## Band gap as a selection criterion for crystals that contain scandium

This section describes a search among 15 crystals that contain scandium for a band gap of 2.9 eV, with a tolerance of 0.1 eV. Calculations are performed with LDA in ABINIT, one candidate at a time. The crystal structures used here had been relaxed beforehand with PBEsol.

The candidates are listed below together with their mean atomic mass, which is known beforehand.

```
candidate          mean atomic mass (u)
ScAu (CsCl type)                 120.96
NaScS2 (R-3m)                     33.02
Sc3Au2Rh (P-3m1)                 105.29
ScNbO4 (Cmmm)                     33.64
ScAlP2 (P3m1)                     33.47
ScAl7N8 (P3m1)                    21.62
Na3ScIn2S6 (C2/m)                 44.66
Sc3InN (Pm-3m)                    52.74
Na3Sc2InS6 (C2/m)                 38.84
Y6ScGaN8 (C2/m)                   47.51
Sc3AuRh2 (P-3m1)                  89.61
ScInSi2O7 (C2)                    29.81
Sc3AlN4 (Cmmm)                    27.23
ScAl2InN4 (Pm)                    33.72
ScAl2InN4 (P3m1)                  33.72
```

Among crystals that contain scandium, earlier results show that the band gap is mostly smaller where the mean atomic mass is higher. The candidates are chosen with this in mind.

A first calculation is made for ScAl2InN4 (P3m1), yielding 1.6 eV.

This result is below the target, so a crystal with a lower mean atomic mass is taken next: ScAl7N8, whose mean atomic mass is 21.62 u. It gives 2.9 eV.

The target is thereby met within the tolerance, and this crystal is taken as the one looked for.